Suppose we need the in-plane stress of C (P6_3/mmc) to be -13.544 GPa, within 3.000 GPa. We find the biaxial strain in the (0001) plane that achieves this by calculating with PBE in VASP at one setting after another. Only a fixed set of settings is available for the runs, namely -2, -1, +1 and +2 %.

To start, we try +2 %, which gives 23.391 GPa.

The result so far is too high. Since more stretching needs more tensile stress, the next setting should lie on the side that corrects this, so we ran -1 %, which gave -13.433 GPa. That is close enough to the target of -13.544 GPa, and no further runs were needed. In total the search took two runs.